Pressure as a control on the density of ZrTiSi2 (Pmmn)

We want the density of ZrTiSi2 (Pmmn) at 5.295 g/cm³, within 0.020 g/cm³. Calculations with PET-OMat-S in UPET tell us which pressure achieves this. We treat the settings as a discrete list: 0, 4, 8 and 12 GPa. A run at any value outside this list is not possible.

We begin at 0 GPa, which gives 4.844 g/cm³. The last value is too low, and pressure raises the density. So we step to 4 GPa, where the calculation returns 5.003 g/cm³. The last two runs, joined by a straight line, put the target at about 11.3 GPa. We take 12 GPa as the nearest setting and find 5.282 g/cm³. This is within the tolerance, so the search stops here.